### The strain along [110] under uniaxial stress that gives SiC (zinc blende) a chosen uniaxial stress

At what strain along [110] under uniaxial stress does the uniaxial stress of SiC (zinc blende) come to 5.0 GPa, within a tolerance of 1.0 GPa? Calculations with LDA in CP2K 2026.2 are used to find out. Calculations for this entry are available only at -2, -1, +1 and +2 %.

A first calculation at +2 % returns 9.2 GPa.

So far the result is too high. It is known that more stretching needs more tensile stress, so +1 % is the natural next step, and it gives 4.7 GPa.

This result lies within the tolerance, and the search ends.